### The search for a given density among crystals of space group P-6m2

Calculations with PBE in VASP 6.6.1 are used to find, among 13 crystals of space group P-6m2, a crystal with a density of 3.882 g/cm³, within 0.400 g/cm³. The candidates are treated one at a time.

Each candidate is listed below together with its mean atomic mass, which is already known.

```
candidate	mean atomic mass (u)
RuRe	144
MgZnSi	39
ZrWGe2	105
VMoP2	52
Cs6AsP	113
GaSb2P3	68
InAgAu3Bi	170
TaNb4C2N3	62
In2CdSnO6	56
Ni2TeSe	81
Ge3C	57
Zn3Ag	76
BaMn2CdO6	46
```

Earlier results for crystals of space group P-6m2 show that those with a higher mean atomic mass mostly also have a higher density. This tendency guides the choice of candidates here.

The search begins with VMoP2, for which the calculation gives 6.076 g/cm³. Since the result exceeds the target, the next candidate is chosen with a lower mean atomic mass. This is MgZnSi, with a mean atomic mass of 39 u, and its calculation yields 3.657 g/cm³. The deviation from the target lies within the tolerance. This crystal is accordingly the one sought, found after two runs.